The biaxial strain in the (100) plane required for the minimum direct gap of TaNb2VO10 (Amm2) to reach 1.76 eV, within a tolerance of 0.02 eV, is located by a series of PBEsol runs in VASP. The search was confined to the discrete settings -1, 0, +1 and +2 %.

The first run, at 0 %, gives 1.91 eV. Being too high, this value is followed by a second run at +2 %, which is needed to determine the direction of change and gives 1.70 eV. From a straight line through the two most recent results, the target is expected at about +1.4 %. At +1 %, the nearest available setting, 1.80 eV is obtained. No setting meets the tolerance. The neighbouring settings +1 % and +2 % give results either side of the target of 1.76 eV, but neither lies close enough. The nearer is +1 %, with 1.80 eV, and a straight line between the two results reaches 1.76 eV at about +1.4 %.